Question: which of the 11 crystals of two elements has an effective hole mass of 1.123 mₑ, within 0.090 mₑ? I calculate the effective hole mass with PBEsol in the unnamed plane-wave code, one candidate at a time. The band gap of every candidate is known from earlier calculations. I list them here.

```
candidate        band gap (eV)
TiO2 (I4_1/amd)           2.11
Sc2O3 (Pna2_1)            4.22
Ta2O5 (C2/c)              3.16
Si3Ge (R3m)               0.42
Al2S3 (Cc)                2.82
Si3Ge11 (Cm)              0.33
Ge3C5 (P-43m)             1.20
ThO2 (fluorite)           4.40
NaSb (P2_1/c)             0.38
CsO (Immm)                1.72
SnO2 (P4_2/nmc)           0.93
```

Earlier results for crystals of two elements show that those with a larger band gap mostly have a larger effective hole mass. I use this to choose the next candidate.

Run 1 is NaSb, giving 0.586 mₑ. Below target, so I go to SnO2, with a larger band gap of 0.93 eV, and get 1.060 mₑ. This crystal meets the target of 1.123 mₑ, and the search is over.